**Finding the strain along [001] under uniaxial stress at which NiWO4 (P2/c) reaches a target effective electron mass**

At what strain along [001] under uniaxial stress does NiWO4 (P2/c) reach an effective electron mass of 0.96 mₑ, within 0.01 mₑ? Calculations with PBEsol in GPAW 26.7.0 can answer that, as follows. Only the following settings can be run: -1.5, -0.75, 0, +0.75 and +1.5 %.

I started at 0 %, which gives 0.88 mₑ.

The value is below the target. With only one point the direction is unknown, so I tried -0.75 % next, which gives 0.92 mₑ.

A straight line through the last two runs reaches the target at about -1.50 %. The nearest available setting is -1.5 %, which gives 0.96 mₑ.

This result is close enough to 0.96 mₑ, and the search ends after three runs.